Aim of this experiment: find, among 12 crystals of space group P4mm, one with a formation energy of -0.33 eV/atom (tolerance 0.06 eV/atom). Method: PBEsol in SIESTA 5.4.2, one candidate after the other.

Before the search, the mean atomic mass of each candidate is available. The values are these:

```
candidate   mean atomic mass (u)
Sr2H2BrCl                  48.77
ZrAlCuAg                   72.41
Fe3NiPt                    84.26
MnAlCdCu                   64.47
CaZrNi6B                   54.92
Nb2W2CN                    96.58
Li2Mn2AsP                  38.28
NaInO2                     42.45
ZnAlGe                     55.00
TiCr2WC2                   59.95
TiNb5CN5                   49.54
MnCoNi3Pt3                109.40
```

Previous results for crystals of space group P4mm suggest a rule we can use here: a higher mean atomic mass mostly comes with a higher formation energy. We pick candidates accordingly.

Run 1: MnAlCdCu, which gives -0.03 eV/atom. That is too high, so a crystal with a lower mean atomic mass is next: CaZrNi6B, with a mean atomic mass of 54.92 u. It gives -0.33 eV/atom. This is within tolerance: CaZrNi6B, with -0.33 eV/atom (target -0.33 eV/atom, two runs in total).